This section searches 14 crystals of space group F-43m that contain oxygen for one with a density of 3.4 g/cm³ within 0.2 g/cm³. Each candidate's density is calculated in turn with PBE, using Quantum ESPRESSO.

The candidates, with their previously known mean atomic masses, are these:

<table>
<tr><th>candidate</th><th>mean atomic mass (u)</th></tr>
<tr><td>CaTaFePbO6</td><td>58</td></tr>
<tr><td>MnFe4CoO8</td><td>33</td></tr>
<tr><td>HfMnFe4O8</td><td>42</td></tr>
<tr><td>SiPbO4</td><td>50</td></tr>
<tr><td>CsClO4</td><td>39</td></tr>
<tr><td>KLiTi4O8</td><td>26</td></tr>
<tr><td>Ni4SiGeO8</td><td>33</td></tr>
<tr><td>KSrZrBiO6</td><td>52</td></tr>
<tr><td>KCaNbWO6</td><td>45</td></tr>
<tr><td>SiCO4</td><td>17</td></tr>
<tr><td>MgZnGa4O8</td><td>35</td></tr>
<tr><td>KSrHfBiO6</td><td>61</td></tr>
<tr><td>KSrTiBiO6</td><td>48</td></tr>
<tr><td>BaCaLuAsO6</td><td>52</td></tr>
</table>

Among crystals of space group F-43m that contain oxygen, a higher mean atomic mass has mostly gone with a higher density in earlier results. This trend is used to choose which candidate to try. Starting with MgZnGa4O8 gives a density of 5.5 g/cm³. With the value above the target, a candidate with a lower mean atomic mass is needed, and SiCO4 (17 u) gives 2.1 g/cm³. Linear estimate from the last two results: mean atomic mass about 24 u. Closest remaining candidate: KLiTi4O8, at 26 u. Result: 3.6 g/cm³. That matches the target of 3.4 g/cm³ to within tolerance, so this crystal is the one sought, found after three runs.